At which share of Na replaced by Ag does the mean nearest-neighbour distance of Na3P (ReO3 type) reach 2.5008 Å, within 0.0200 Å? We answer this with r2SCAN calculations in VASP. Runs can be performed at 0, 22.2, 55.6, 77.8 and 100 %, but not at any intermediate setting.

We start at 100 %, which gives 2.3908 Å. A value that is too low at an end setting leaves only one direction open. Moving that way, we try 55.6 % next and find 2.4927 Å. The result falls within the tolerance, and no further runs are needed.